The question taken up next concerns ZnCd3Te2Se2 (Pm): which biaxial strain in the (001) plane gives it a density of 5.822 g/cm³, to within 0.008 g/cm³? It is settled by calculations with Stillinger-Weber in LAMMPS. Calculations are available at -2.25, -1.5, -0.75 and 0 % and at no other settings.

A first calculation is made at 0 % and returns 5.768 g/cm³. The value so far is too low. Since stretching a crystal usually lowers its density, the next setting is -1.5 %, which gives 5.877 g/cm³. Drawing a straight line through the two latest points, one expects the target at roughly -0.74 %. At -0.75 %, the nearest setting available, the calculation gives 5.822 g/cm³. Since this falls within the tolerance, the search is complete.